Crystal selection by longitudinal speed of sound among crystals that contain ruthenium

The question is which of 10 crystals that contain ruthenium has a longitudinal speed of sound equal to 5.422 km/s to within 0.100 km/s. Candidates are calculated one after another with SevenNet-0, using SevenNet.

Values of mean nearest-neighbour distance for all candidates are available from earlier calculations and are given in the table.

```
candidate    structure  mean nearest-neighbour distance (Å)
GaRu3       Cu3Au type                                 2.70
Sr2NbRuO6       P4/mmm                                 2.15
BaSrTiRuO6      P4/mmm                                 2.15
La2RuBiO6           R3                                 2.19
Ni2Ru3          P4/mmm                                 2.60
Ca2ZrRuO6         C2/m                                 2.09
CoNiRu2          P-6m2                                 2.53
TaRhRu2         P4/mmm                                 2.75
AgPt2Ru           P3m1                                 2.75
NiRuSi2         Pmn2_1                                 2.40
```

The choice is guided by earlier results for crystals that contain ruthenium: in these, the longitudinal speed of sound is mostly lower where the mean nearest-neighbour distance is larger. For TaRhRu2, the first crystal calculated, the longitudinal speed of sound comes out as 4.898 km/s. Below target. Selecting a smaller mean nearest-neighbour distance: Ni2Ru3, mean nearest-neighbour distance 2.60 Å, result 5.294 km/s. From a linear estimate, the target corresponds to a mean nearest-neighbour distance near 2.55 Å. CoNiRu2, with 2.53 Å, is the nearest remaining choice and gives 5.373 km/s. The value lies within the tolerance around the target of 5.422 km/s, so this crystal is the one sought.